For Al2Ga3InP3N3 (P31m), we look for the biaxial strain in the (11-20) plane that brings the mean nearest-neighbour distance to 2.0595 Å, within 0.0010 Å. Each setting is calculated with PBEsol, using VASP. The available settings are -1.5, 0, +1.5 and +3 %. Runs at other values are not possible.

The first run, at +1.5 %, gives 2.0795 Å. Current value: too high. Because stretching a crystal usually moves its atoms apart, the search moves toward 0 %. Result: 2.0747 Å.

The direction was right but the step too small. A run at -1.5 % gives 2.0589 Å. Since this lies within the tolerance, the setting is accepted and the search ends.